# Choosing the strain along [010] under uniaxial stress for a target density in GeSnO4 (Cmmm)

Our goal here: a density of 6.71 g/cm³ for GeSnO4 (Cmmm), within 0.02 g/cm³, by choosing the right strain along [010] under uniaxial stress. All runs are done with PBEsol in VASP. Calculations are limited to this set: -3, -1.5, 0, +1.5 and +3 %.

At −1.5 %, our first calculation gives 6.63 g/cm³. It helps to remember that stretching a crystal usually lowers its density. Our value is too low, so −3 % is the next setting on the right side, and it gives 6.71 g/cm³. This value is close enough to the target, and we stop after two runs.